Problem: find the biaxial strain in the (110) plane for which the calculated mean nearest-neighbour distance of NbP (I4_1md) lies within 0.005 Å of 2.514 Å. Method: PET-OMat-S, in UPET 0.3.1. Only the following settings are available for runs: -3, -2, -1 and 0 %.

The first run, at 0 %, gives 2.548 Å. Because stretching a crystal usually moves its atoms apart, a result that is too high points toward -2 %. Running at -2 %, we obtain 2.502 Å. Between -2 % and 0 % the value must pass the target. Trying -1 %, we get 2.529 Å. We are left with two neighbouring settings, -2 % and -1 %, whose results bracket the target of 2.514 Å without either falling within the tolerance. The closer result belongs to -2 %: 2.502 Å. A straight line through both results meets the target at about -1.6 %.